Using Elk and LDA, a series of runs was performed on HfO2 (P4_2/nmc) to locate the biaxial strain in the (001) plane at which its band gap equals 4.39 eV within 0.01 eV. Structural relaxation was carried out beforehand with PBEsol, and the resulting structures were used without further change. Only the following settings can be computed: -3.6, -2.4, -1.2 and 0 %.

The first run, at 0 %, gives 4.47 eV. The value from the first run, taken at an end of the range, was too high. Since the search cannot go further in that direction, it proceeds to -1.2 %, where the value is 4.43 eV. A linear estimate from the last two results places the target near -2.4 %, so the next run is made at -2.4 %, yielding 4.38 eV. The tolerance is satisfied with this run, which concludes the search after three runs.